Setting the volume per atom of K2BiSbF12 (Cmmm) by varying the strain along [100] under uniaxial stress

The aim here is to find the strain along [100] under uniaxial stress at which the volume per atom of K2BiSbF12 (Cmmm) comes to 17.34 Å³, within 0.01 Å³. Each step is a PBEsol calculation run in GPAW. Since calculations could be done at -1.5, 0, +1.5 and +3 % only, the question must be answered among these values.

We begin at −1.5 % and obtain 17.31 Å³. At present the result is too low. We know that stretching a crystal usually gives it more volume, and this points towards +1.5 %. That setting gives 17.41 Å³.

The linear estimate from the last two runs is about −0.6 %. The nearest setting we can use is 0 %, giving 17.34 Å³. That is close enough to 17.34 Å³, and the search stops after three runs.